This brief looks among 10 crystals that contain bismuth for one with a band gap of 0.399 eV, with a tolerance of 0.040 eV. Runs use PBEsol in FLEUR, one candidate at a time. Structures had been relaxed with PBE prior to these runs.

The table shows the mean atomic mass, which is known for all candidates.

\begin{tabular}{lrr}
\hline
candidate & structure & mean atomic mass (u) \\
\hline
BiSb & NiAs type & 165.4 \\
Bi4PClO4 & C2/m & 96.6 \\
Na2Bi2TeS3 & Cm & 86.0 \\
BaCdBiF & P4/nmm & 119.4 \\
Cu3Bi2PS6 & P-3m1 & 69.3 \\
GaBi & zinc blende & 139.4 \\
NaHf2BiO6 & P4mm & 68.5 \\
CuAg2Bi & Pmm2 & 122.1 \\
LiBiO3 & R-3 & 52.8 \\
InBiN2 & P4/mmm & 88.0 \\
\hline
\end{tabular}

For crystals that contain bismuth, earlier results show mean atomic mass and band gap mostly moving in opposite directions: a higher mean atomic mass usually means a smaller band gap. I pick candidates accordingly. My first run is for LiBiO3. The band gap is 1.123 eV. Above the target, so the next candidate should have a higher mean atomic mass. Na2Bi2TeS3, at 86.0 u, gives 1.043 eV. That is too high, so I turn to a crystal with a higher mean atomic mass: CuAg2Bi, at 122.1 u. It gives 0.000 eV. From a straight line through the two latest results, the target lies near a mean atomic mass of 108.3 u. BaCdBiF, with 119.4 u, is closest and gives 0.160 eV. Since the value falls short, I move to a lower mean atomic mass and choose Bi4PClO4 (96.6 u). The result is 0.386 eV. That puts it within the tolerance of the target, so this is the crystal sought, found after five runs.